# Zn (hcp): finding the share of Zn replaced by Ag that gives a target density

At which share of Zn replaced by Ag does the density of Zn (hcp) come to 7.553 g/cm³, within 0.200 g/cm³? This is determined here by calculations with PET-OMAD-S, carried out in UPET. Runs can be performed at 0, 12.5, 62.5, 75 and 100 %, and at no settings in between.

The search begins at 62.5 %, with a result of 9.815 g/cm³.
As the result is too high and the direction of change is not yet known, we try 100 % next and obtain 10.765 g/cm³.
Since the change was in the wrong direction, the next calculation goes to the other side, to 12.5 %, and gives 8.301 g/cm³.
Since the change was in the right direction but too small, the next calculation goes further, to 0 %, and gives 7.666 g/cm³.
Since this falls within the tolerance, the search is finished.

The runs discussed above are summarized below, listed in the sequence in which they were made.

```json
[
  {"share replaced (%)": 62.5, "density (g/cm³)": 9.815},
  {"share replaced (%)": 100, "density (g/cm³)": 10.765},
  {"share replaced (%)": 12.5, "density (g/cm³)": 8.301},
  {"share replaced (%)": 0, "density (g/cm³)": 7.666}
]
```